Let's find which biaxial strain in the (0001) plane brings the effective electron mass of LaYAl2O6 (R32) to 1.12 mₑ, within 0.01 mₑ. The calculations use LAK in VASP. Runs exist for -1.5, -1, -0.5 and 0 %. Those are the only settings we can pick from.

Starting at 0 %, the result is 1.16 mₑ. So the opening run was at the edge of the range, and it gave too high a value. There is no room to go further out, which means every remaining candidate is on one side. We take −1 % next and get 1.08 mₑ. If we draw a straight line through the last two runs, it reaches the target at about −0.50 %. The nearest setting we can use is −0.5 %, and that gives 1.12 mₑ. That meets the target of 1.12 mₑ within the tolerance. The search took three runs in total.